Search among films that contain copper for a target work function

From a set of 9 films that contain copper, a crystal with a work function of 4.99 eV, allowing a deviation of 0.02 eV, is to be found. Each candidate is calculated individually in VASP 6.6.1 at the PBEsol level.

For each candidate, the mean nearest-neighbour distance obtained in earlier calculations is shown below.

```
candidate        crystal structure                    film  mean nearest-neighbour distance (Å)
Co3CuAg2(11-20)                  –  8 Å, Cu at the surface                               2.3667
Al3CuAg(11-20)                P3m1                   6.3 Å                               2.5365
NiCuSi(110)           half-Heusler                   5.7 Å                               2.2855
Cu3Sn(0001)               P6_3/mmc                   6.4 Å                               2.6168
CoCu(100)                     C2/m                   8.1 Å                               2.3941
CrCuS2(11-20)                  R3m                   5.2 Å                               2.2318
HfCu(110)                CsCl type                   9.0 Å                               2.6367
CoCu2(001)                  I4/mmm                  22.0 Å                               2.4518
Al3Cu4(100)                   C2/m                  12.7 Å                               2.5021
```

Among films that contain copper, earlier results show that the work function is mostly smaller where the mean nearest-neighbour distance is larger. The candidates are chosen with this in mind.

1. The first candidate is NiCuSi(110), for which a work function of 4.75 eV is obtained.
2. A smaller mean nearest-neighbour distance is sought in the next candidate because the last result lies below the target. This leads to CrCuS2(11-20), with 2.2318 Å, which gives 4.98 eV.

The target is thereby met within the tolerance, and this crystal is taken as the one looked for.